# Finding the biaxial strain in its plane that gives VReS4 (single layer) the wanted mean nearest-neighbour distance

The aim here is to find the biaxial strain in its plane at which VReS4 (single layer) has a mean nearest-neighbour distance of 2.369 Å, within 0.002 Å. The calculations use MACE-MPA-0 in MACE 0.3.16. Runs exist for -2, -1, 0, +1 and +2 % and for no other settings.

The search begins at 0 %, with a result of 2.343 Å.
The value so far is too low. Since stretching a crystal usually moves its atoms apart, the next setting to try is +1 %, which gives 2.369 Å.
This lands within the tolerance around the target of 2.369 Å, so no further runs are needed.